The thickness of a film with (110) faces is varied until the ionisation energy of BP (zinc blende), calculated with PBEsol in ABINIT, lies within 0.01 eV of 5.57 eV. The choice is limited to 6.4, 8, 9.6 and 11.2 Å, since runs are possible only there.

The search starts at 8 Å, which gives 5.68 eV.

Too high, but a single run gives no direction. A second run at 11.2 Å gives 5.54 eV.

The target lies between the results at 8 Å and 11.2 Å, so the next run is at 9.6 Å, between them. It gives 5.57 eV.

This meets the target of 5.57 eV within the tolerance after three runs.